Among 10 crystals of four elements, we looked for one with an effective electron mass of 0.10 mₑ, allowing 0.02 mₑ, and evaluated the candidates one by one with r2SCAN in GPAW. The table below lists the band gap of each candidate, as known from earlier calculations.

\begin{tabular}{lrr}
\hline
candidate & structure & band gap (eV) \\
\hline
Al2AgAsSe2 & I-4m2 & 1.406 \\
K4Ag2AsP & Amm2 & 1.459 \\
SiGeSn2O8 & Pmmn & 2.482 \\
CsSnIBr2 & P4/mmm & 0.448 \\
Zn2GeSnO6 & C2/m & 2.106 \\
MgZn6CdO8 & Cm & 1.281 \\
Mg2Cd3Hg3Te8 & P222 & 0.941 \\
Mg3TeSeS & P3m1 & 2.146 \\
Ca6P3Br2Cl & P31m & 2.322 \\
NaCNO & R3m & 5.009 \\
\hline
\end{tabular}

In earlier results for crystals of four elements, the effective electron mass was mostly larger where the band gap was larger. The search uses this as a guide.

For Zn2GeSnO6, the first candidate, the effective electron mass is 0.25 mₑ. The value is above the target, and the next candidate therefore has a smaller band gap. For Al2AgAsSe2, with 1.406 eV, the result is 0.18 mₑ. Joining the last two results by a straight line suggests a band gap of roughly 0.606 eV. The closest remaining candidate is CsSnIBr2, at 0.448 eV, which yields 0.08 mₑ. The target, 0.10 mₑ, is thus matched within the tolerance, and the search ends with this crystal after three runs.